# Finding the pressure that gives KYTi2O6 (P4/mmm) a chosen lattice parameter a

At what pressure does the lattice parameter a of KYTi2O6 (P4/mmm) reach 3.86 Å, within 0.01 Å? We answer this with calculations using MACE-MPA-0 in MACE. Only the following settings are available for runs: 0, 1.5, 3 and 6 GPa.

A first calculation at 0 GPa yields 3.90 Å. At this stage the value is too high. Physics helps with the next step: pressure usually shortens the lattice parameters. We therefore choose 3 GPa, which gives 3.88 Å.

The linear estimate from the last two runs is about 6.0 GPa. The nearest setting we can use is 6 GPa, and it yields 3.86 Å. Since this is within the tolerance, the search is finished after three runs.

The runs discussed so far are summarised below, in the sequence in which they were performed.

```
pressure (GPa)  a (Å)
0                3.90
3                3.88
6                3.86
```